Goal: a density of 7.214 g/cm³ (within 0.010 g/cm³) for Zr3HfO8 (Pmm2), to be reached by adjusting the strain along [001] under uniaxial stress. All runs used PBEsol in VASP 6.6.1. Settings available for the runs: -1.2, 0, +1.2 and +2.4 %. Nothing in between could be run.

Started at +2.4 %. Result: 7.150 g/cm³.

Result too low. Because stretching a crystal usually lowers its density, the search moved to 0 %, which returned 7.285 g/cm³.

Fitting a straight line to the last two runs gave about +1.3 %. The closest setting on hand, +1.2 %, was run next and gave 7.218 g/cm³.

The search ended here, since the result was inside the tolerance. Total: three runs.